This section describes how I searched 13 crystals that contain tin for a band gap of 2.23 eV (within 0.10 eV), computing the band gap for each candidate in turn with SCAN+rVV10 in VASP. From earlier calculations, I have the following values of mean nearest-neighbour distance for the candidates.

```
candidate	mean nearest-neighbour distance (Å)
SnO2 (I4_1/amd)	2.051
Si3Ge3SnC (P3m1)	2.235
SiSnPb2P4 (I-4)	2.443
Mg2GeSnAs2P2 (C2)	2.435
ScTaSn2O6 (Fm-3m)	2.160
TiSnO4 (I-4m2)	1.983
CoSnPb (Ima2)	2.716
Mg2GeSnO6 (C2/m)	1.977
NiAuSnSb (P3m1)	2.622
SnSe (CsCl type)	3.166
SnS (Cmcm)	2.578
Si2SnO6 (C2)	1.651
SiSnP2 (I-42d)	2.395
```

In earlier results for crystals that contain tin, the ones whose mean nearest-neighbour distance is larger mostly have a band gap that is smaller. This trend, which I apply only within crystals that contain tin, guided the choice.

1. The first candidate is Mg2GeSnAs2P2, whose band gap comes out as 1.45 eV.
2. To raise the result, I turned to Si3Ge3SnC, which has a smaller mean nearest-neighbour distance of 2.235 Å. Its result is 0.00 eV.
3. This does not follow the rule of thumb: Si3Ge3SnC lies further from the target. The mean nearest-neighbour distance alone therefore does not decide the result, and I continued. Since the result falls short of the target, the next candidate has a smaller mean nearest-neighbour distance. I took Si2SnO6 (1.651 Å) and obtained 3.97 eV.
4. From a linear estimate based on the last two results, the target corresponds to a mean nearest-neighbour distance near 1.907 Å. The closest remaining candidate is Mg2GeSnO6, with 1.977 Å. Its result is 3.09 eV.
5. Since the result exceeds the target, the next candidate has a larger mean nearest-neighbour distance. I took ScTaSn2O6 (2.160 Å) and obtained 2.18 eV.

This meets the target: ScTaSn2O6 has 2.18 eV, and I stopped after five runs.